For Si3Ge4Sn (Cm), which biaxial strain in the (001) plane gives a mean nearest-neighbour distance of 2.4447 Å? A result within 0.0010 Å counts. We find out with r2SCAN in VASP. Keep the available settings in mind. They are -0.8, 0, +0.8 and +1.6 %, and nothing in between.

The first try is at -0.8 %, and it gives 2.4217 Å. The last value was too low. Since stretching a crystal usually moves its atoms apart, the right move is toward 0 %. The result there is 2.4294 Å. A straight line through the last two runs reaches the target at about +1.59 %. The nearest available setting is +1.6 %. It gives 2.4444 Å. Good, that is within the tolerance. No more runs are needed.